Question: which of the 9 crystals of space group Im-3m reaches a formation energy of -1.628 eV/atom, within 0.040 eV/atom? It is answered by calculating one candidate at a time with LAK in VASP 6.6.1. Earlier calculations give the following values of volume per atom for the candidates.

| candidate | volume per atom (Å³) |
|---|---|
| Cs4CaPb3Br12 | 41.30 |
| Ga3Ir4Si | 14.00 |
| Al4RuOs3 | 13.62 |
| Cs4SnPb3Br12 | 42.21 |
| ZrGa3Ir4 | 15.34 |
| Cs4GePb3Br12 | 40.81 |
| Al4Ru3Os | 13.64 |
| Cs4CdPb3Br12 | 40.66 |
| AlGa3Ir4 | 14.02 |

For crystals of space group Im-3m, earlier results suggest that a larger volume per atom mostly comes with a lower formation energy. The candidates are picked with this in mind. The first candidate is Al4RuOs3, with a formation energy of -0.564 eV/atom. To bring the value down, Cs4GePb3Br12 is taken next, since its volume per atom is larger (40.81 Å³). The result is -1.582 eV/atom. Next comes Cs4SnPb3Br12, whose volume per atom of 42.21 Å³ is nearest to 42.04 Å³, where a straight line through the last two results reaches the target. It gives -1.621 eV/atom. This is the crystal that was looked for, so the search ends here.